Target volume per atom for TaNbC2 (C2/m): search over share of Ta replaced by V

The search looks for the share of Ta replaced by V that brings the volume per atom of TaNbC2 (C2/m) to 11.0 Å³ within 0.1 Å³, using PBEsol calculations in VASP. The available settings are 0, 33.3, 66.7 and 100 %. Runs at other settings are not possible.

At 100 %, the first calculation gives 9.9 Å³. The first run was made at an end of the range, and its value falls short of the target. This leaves settings on one side only, and 66.7 %, run next, gives 10.3 Å³. A straight line through the last two runs reaches the target at about 8 %. The nearest available setting, 0 %, gives 11.0 Å³. This is within the tolerance, so the search ends.